# Searching among crystals of space group P3m1 that contain arsenic for a target band gap

Which of 9 crystals of space group P3m1 that contain arsenic has a band gap of 1.0 eV, within 0.1 eV? The band gap is calculated for one candidate at a time with r2SCAN+rVV10 in VASP. The calculations start from structures that had been relaxed with r2SCAN. As a guide, the known values of the mean atomic mass are listed below for each candidate.

```
candidate     mean atomic mass (u)
Al2Ga3InAs6                   69.0
Ga2AsP                        61.3
Al3SbAs2                      58.8
Ga2In4As3P3                   76.4
Ga2In4Sb3As3                  99.1
AlGa2As3                      65.2
Al2AsP                        40.0
Ga2SbAs                       84.0
Al2In4Sb5As                   99.7
```

For crystals of space group P3m1 that contain arsenic, earlier results indicate that the band gap is mostly smaller when the mean atomic mass is higher. The search makes use of this.

We start with Ga2SbAs, which gives 0.0 eV.

The value falls short of the target, so we turn to a lower mean atomic mass and calculate Al3SbAs2 (58.8 u), which yields 1.0 eV.

This crystal is therefore the one that was sought, and the search ends after two runs.